The aim was to find the thickness of a film with (100) faces for which the mean nearest-neighbour distance of NbWSi4 (C2/m) equals 2.5677 Å within 0.0030 Å. All runs used PBE in GPAW. Calculations are available only at the following settings: 4, 8, 12.1 and 16.1 Å.

An initial calculation at 12.1 Å yields 2.5853 Å.

This lies above the target. A second run at 16.1 Å, needed to determine the direction of change, yields 2.6018 Å.

The last step went in the wrong direction, so the next run was made on the other side, at 4 Å. It gives 2.5341 Å.

The results at 4 Å and 12.1 Å bracket the target. A run at the intermediate setting 8 Å gives 2.5681 Å.

With 2.5681 Å at 8 Å, the target of 2.5677 Å is reached after four runs.